Tuning the minimum optical phonon frequency of GeO2 (rutile) through the biaxial strain in the (110) plane

We searched for the biaxial strain in the (110) plane that gave GeO2 (rutile) a minimum optical phonon frequency of 151.74 cm⁻¹, within 0.60 cm⁻¹. The calculations used PBEsol in Quantum ESPRESSO. The answer had to come from runs at 0, +0.5, +1 and +1.5 %. Those were the only settings allowed.

We started at 0 %. The result was 147.75 cm⁻¹. The first run had used the setting at one end of the range. Its result was too low. Only settings on one side were left. The next was +0.5 %. It gave 152.11 cm⁻¹. That fell within the tolerance. No further run was needed. The runs, interpolated, put exactly 151.74 cm⁻¹ at about +0.458 %.